Calculations with PBEsol in Quantum ESPRESSO 7.5 are used to identify which of 12 films with (11-20) faces that contain nitrogen reaches an ionisation energy of 4.995 eV, within 0.080 eV, by taking the candidates one at a time.

Before the search begins, it helps to recall the mean nearest-neighbour distance of each candidate, which earlier calculations have already provided. These values are given in the following table.

```
candidate            crystal structure                    film  mean nearest-neighbour distance (Å)
Al5Ga3In2N10(11-20)                  –  8 Å, In at the surface                                 1.88
InN(11-20)                    wurtzite                   8.8 Å                                 2.11
ScGaN2(11-20)                      R3m                   8.3 Å                                 1.95
Al2GaP2N(11-20)                   P3m1                   5.5 Å                                 2.10
GaInN2(11-20)                     P3m1                   8.4 Å                                 1.96
ScInN2(11-20)                     R-3m                   9.8 Å                                 2.15
MgSnN2(11-20)                      R3m                   6.8 Å                                 2.01
BN(11-20)                     wurtzite                   8.9 Å                                 1.51
Y2ScInN4(11-20)                    R3m                   8.4 Å                                 2.21
Ga5In3Bi2N10(11-20)                  –  8 Å, Bi at the surface                                 1.97
BaHfN2(11-20)                      R3m                   9.1 Å                                 2.13
AlGaPN(11-20)                     P3m1                   8.7 Å                                 2.03
```

Earlier results for films with (11-20) faces that contain nitrogen show that those with a larger mean nearest-neighbour distance mostly have a lower ionisation energy. This trend guides the choice of which candidate to try next.

Our first calculation is for GaInN2(11-20), and it returns an ionisation energy of 5.440 eV.

Because the last value is too high, the next candidate should have a larger mean nearest-neighbour distance. AlGaPN(11-20), at 2.03 Å, is chosen and yields 5.011 eV.

This crystal is therefore the one the search was looking for.